**Finding the biaxial strain in the (0001) plane at which Mn6Fe3Si2Ge (P-3m1) attains a chosen maximum atomic spin moment**

I sought the biaxial strain in the (0001) plane at which the maximum atomic spin moment of Mn6Fe3Si2Ge (P-3m1) reaches 2.76 μB within 0.01 μB, using LAK calculations in VASP. All calculations start from structures that I relaxed previously with PBEsol. Calculations can be carried out only at the following settings: -2.25, -1.5, -0.75 and 0 %.

I started the search at 0 %, which gave 2.95 μB. Starting from an extreme setting gave a value that was too high. With every remaining setting on one side, -0.75 % was tried next, and the result was 2.92 μB. Since the change was in the right direction but too small, I pushed further, to -1.5 %, and found 2.88 μB. The result approached the target but did not reach it. Going on to -2.25 % gave 2.76 μB. The result agrees with the target within the tolerance, and the search was complete after four runs.